We're looking through 12 crystals with the zinc-blende structure for an elastic constant C12 of 60.70 GPa, with a tolerance of 5.00 GPa. The elastic constant C12 of each candidate is calculated with PET-OMAD-S+D3(BJ) in UPET as we go. Here is the volume per atom for every candidate, taken from earlier calculations:

| candidate | volume per atom (Å³) |
|---|---|
| CdSe | 27.26 |
| InP | 24.69 |
| CdS | 24.03 |
| InAs | 27.39 |
| AlN | 10.31 |
| GaSb | 27.49 |
| BAs | 13.31 |
| InSb | 33.34 |
| CuCl | 17.86 |
| AlSb | 28.20 |
| BN | 5.79 |
| AlP | 19.96 |

Earlier results for crystals with the zinc-blende structure show that those with a larger volume per atom mostly have a lower elastic constant C12, so we use that to choose.

Our first calculation is for AlP, which comes to 68.92 GPa.

The result exceeds the target, and the search turns to a larger volume per atom. The choice is CdS, at 24.03 Å³, which yields 59.39 GPa.

This is the crystal that meets 60.70 GPa, and we stop.